To locate the biaxial strain in the (010) plane giving an in-plane stress of -4.62 GPa (within 0.40 GPa) for ZrHf3O8 (Amm2), a series of PET-OMAD-S calculations was run in UPET. The grid of settings comprised -1.5, -0.75, +0.75 and +1.5 % only.

The initial setting was -0.75 %, giving -2.25 GPa.

The result was too high. It is known that more stretching needs more tensile stress. The search therefore moved to -1.5 %, and this run gave -4.72 GPa. This agreed with the target of -4.62 GPa within the tolerance, and no more runs were needed after two runs.